Selecting crystals that contain zinc by their band gap: a worked example

This search goes through 12 crystals that contain zinc to find one with a band gap of 3.71 eV, within 0.20 eV. Candidates are calculated one by one with HSE06, using the unnamed plane-wave code. From earlier calculations, the formation energy of every candidate is already known:

| candidate | formation energy (eV/atom) |
|---|---|
| Zn2Cd3Te3S2 (R3m) | -0.628 |
| Ba2ZnWO6 (Fm-3m) | -2.501 |
| Zn3SiGe2P6 (C2) | -0.280 |
| V2Zn5Al (C222) | -0.111 |
| ZnCu2GeTe4 (I-42m) | -0.307 |
| HfZn3Al3 (R-3m) | -0.166 |
| Cu2ZnSnS4 (I-42m) | -0.590 |
| Mg3ZnC4N8 (R-3m) | -0.487 |
| ZnCu2SnSe2S2 (Fmm2) | -0.551 |
| Zn4CdTe4Se (Imm2) | -0.652 |
| MgZnS2 (P3m1) | -1.262 |
| ZrZnN2 (P3m1) | -1.024 |

Earlier results for crystals that contain zinc show that those with a higher formation energy mostly have a smaller band gap. This rule guides the choice of the next candidate. Candidate 1 is Zn4CdTe4Se, with a calculated band gap of 1.90 eV. To raise the result, we choose a lower formation energy. The candidate MgZnS2 (-1.262 eV/atom) gives 3.62 eV. This result is within the tolerance, so this is the crystal being sought.